## Which of the crystals that contain boron has the wanted minimum direct gap

Which of 13 crystals that contain boron has a minimum direct gap of 3.7 eV, within 0.1 eV? The minimum direct gap is calculated with LDA in Quantum ESPRESSO, one candidate at a time. Before these calculations, the structures had already been relaxed with PBE+D3(BJ). For every candidate, the mean atomic mass is already known:

| candidate | structure | mean atomic mass (u) |
|---|---|---|
| Al3B5N8 | Pm | 15.4 |
| BSbN2 | R3 | 40.1 |
| AlB7As8 | Imm2 | 43.9 |
| AlB5N6 | P-62m | 13.8 |
| B2PN | C2/m | 16.7 |
| Al2B4PN5 | Amm2 | 16.5 |
| ScB7N8 | Cm | 14.5 |
| B4AsN3 | P-6m2 | 20.0 |
| RbBH8O7 | P-1 | 12.7 |
| AlB3N4 | Pmm2 | 14.4 |
| AlB5P6 | Amm2 | 22.2 |
| AlBN2 | P3m1 | 16.5 |
| AlB7N8 | Cm | 13.4 |

For crystals that contain boron, the mean atomic mass and the minimum direct gap tend to move in opposite directions. Earlier results show that a higher mean atomic mass mostly means a smaller minimum direct gap. The search follows that hint.

The first calculation is for ScB7N8. It yields 0.9 eV.

This is below the target. A candidate with a lower mean atomic mass should help, and RbBH8O7 has one, at 12.7 u. Its result is 3.8 eV.

This crystal matches 3.7 eV closely enough. The search is over.